The aim here is to find the share of W replaced by Nb that gives W (bcc) a lattice parameter a of 3.1665 Å, within 0.0006 Å. I ran the calculations with PBEsol in the unnamed code. The settings are limited to 0, 3.12, 6.25 and 12.5 %, so any run has to use one of them.

I started at 3.12 %, which gave 3.1573 Å. The value is too low, and one run alone does not show the direction. A second run at 6.25 % gave 3.1597 Å. The last two runs put the target at about 15.1 % on a straight line. At 12.5 %, the nearest available setting, I got 3.1668 Å. Since this lies within the tolerance, no further runs were needed. The search took three runs in total.